At which biaxial strain in its plane does the maximum zone-centre phonon frequency without LO shift of ZrTiTe2Se2 (single layer) reach 267 cm⁻¹, within 1 cm⁻¹? Calculations with PBE in the unnamed code are used to find out. For this, the options are 0, +0.75, +1.5 and +3 %, with nothing outside that list.

We start at 0 %, which gives 270 cm⁻¹.
Run one used an extreme setting, and its value was too high. That leaves settings on one side only, and +0.75 % comes next, giving 266 cm⁻¹.
This result is within tolerance, and the search is done.